Runs with PET-OMat-S in UPET 0.3.1 determine at which strain along [110] under uniaxial stress the uniaxial stress of Mn2In8CuAu (P422) comes to -0.8 GPa, within 0.1 GPa. The available settings are limited to -2, -1, +1 and +2 %.

Starting at -2 %, the result is -1.5 GPa.
The current value is too low, and more stretching needs more tensile stress. The search therefore moves to -1 %, which yields -0.8 GPa.
This lies within the tolerance, and the search is complete.